The question is at which biaxial strain in the (0001) plane the band gap of W4SeS7 (P3m1) reaches 0.71 eV, within 0.01 eV. Calculations with PBE in ABINIT answer it. The crystal structures had been relaxed beforehand with PBE+D3(BJ). The permitted settings are 0, +0.8, +1.6 and +2.4 %. Runs at other settings are not possible.

At 0 % the result is 0.74 eV.

The first setting tried was the outermost one available. The value it produced was too high. Only one direction is left open. The next run uses +1.6 % and returns 0.54 eV.

The target falls between the runs at 0 % and +1.6 %. The next run is placed at +0.8 %. The result is 0.71 eV.

The result matches the target of 0.71 eV within the tolerance. The search stops after three runs.